The task is to find the share of Nb replaced by Ta at which the lattice parameter c of Nb3WO8 (C2/m) reaches 4.9520 Å, to within 0.0006 Å. Calculations with PBEsol in VASP are used to answer it. Runs are limited to 0, 33.3, 66.7 and 100 %, and no intermediate settings are available.

We began at 66.7 %, which gives 4.9480 Å. The value is below the target. With only one point the direction is unknown, so we tried 100 %, which gives 4.9521 Å. That is close enough to the target, and the search stops at this point.